The question was at which share of Ta replaced by V the lattice parameter c of Ta3NbO10 (Amm2) reached 9.322 Å, within 0.030 Å. We answered it with PET-OMat-S calculations in UPET. Runs were possible only at 0, 33.3, 66.7 and 100 %.

The search began at 66.7 %, which gave 9.251 Å. The result fell short. We needed a second point, so we ran at 33.3 %. The value was 9.411 Å. We stopped here. The neighbours 33.3 % and 66.7 % gave results on either side of the target of 9.322 Å, but both fell outside the tolerance. The closer was 66.7 %, at 9.251 Å. Interpolating linearly between them gave roughly 52 %.